Calculations with PET-MAD-S 1.6 in UPET 0.3.1 are used to identify which of 10 crystals of space group P-43m reaches a longitudinal speed of sound of 4.094 km/s, within 0.100 km/s, by taking the candidates one at a time.

The volume per atom of every candidate is already known from earlier calculations, as the following table shows.

| candidate | volume per atom (Å³) |
|---|---|
| In4As3P | 27.719 |
| Si4GeC3 | 12.538 |
| Ti4PdPt3Sn4 | 19.743 |
| In4AsP3 | 26.384 |
| Sr4H3F5 | 16.170 |
| Al4AsP3 | 21.093 |
| Ti4PdPt3Ge4 | 17.474 |
| Ti4PdPt3Si4 | 16.747 |
| Zr4PdPt3Ge4 | 19.577 |
| Al3GaP4 | 20.461 |

The choice of candidates is guided by what earlier results show for crystals of space group P-43m, namely that those with a larger volume per atom mostly have a lower longitudinal speed of sound.

For the first candidate, In4AsP3, the longitudinal speed of sound is found to be 4.499 km/s. Because the last value is too high, the next candidate should have a larger volume per atom. In4As3P, at 27.719 Å³, is chosen and yields 4.130 km/s. With that, the search is over, since this crystal matches the target within the tolerance after two runs.